Candidate crystals that contain niobium for a prescribed shear modulus

Out of 15 crystals that contain niobium, one is sought whose shear modulus equals 62 GPa within 4 GPa. The shear modulus is computed candidate by candidate with PET-OMAD-S in UPET 0.3.1.

The table below lists the mean nearest-neighbour distance for each candidate. These values come from earlier calculations.

| candidate | mean nearest-neighbour distance (Å) |
|---|---|
| TiNbSi2Ge2 (F222) | 2.57 |
| Hf2NbMoN4 (P-6m2) | 2.19 |
| Zr2TiNbSi8 (Amm2) | 2.53 |
| TaNbAl6 (Amm2) | 2.70 |
| TaNbWP3 (Cm) | 2.47 |
| Zr2NbCN2 (P3m1) | 2.24 |
| TaNb2N3 (R32) | 2.21 |
| Hf2Ta2NbC5 (Imm2) | 2.23 |
| NbMo (P4/nmm) | 2.74 |
| TaNbSi4 (F222) | 2.55 |
| Nb2Mo (CdI2 type) | 2.76 |
| TaNbRh6 (P4/mmm) | 2.72 |
| HfTa2Nb2C5 (P1) | 2.21 |
| Ta5NbN3 (Cm) | 2.14 |
| Nb3VFe4Sb4 (P-43m) | 2.53 |

For crystals that contain niobium, the shear modulus has mostly decreased as the mean nearest-neighbour distance increased in earlier results. The choice of the next candidate follows this pattern.

TaNb2N3 is calculated first. The result is 193 GPa. The target lies below this value. The next crystal should have a larger mean nearest-neighbour distance, and Nb2Mo, at 2.76 Å, is chosen. Its result is 48 GPa. A linear estimate from the last two results places the target near a mean nearest-neighbour distance of 2.71 Å. The closest remaining candidate is TaNbAl6, at 2.70 Å. Its result is 86 GPa. A straight line through the last two results puts the target at a mean nearest-neighbour distance of about 2.74 Å. Of the remaining candidates, NbMo comes nearest, with 2.74 Å. It gives 63 GPa. This crystal meets the target of 62 GPa within the tolerance. Four runs were needed in total.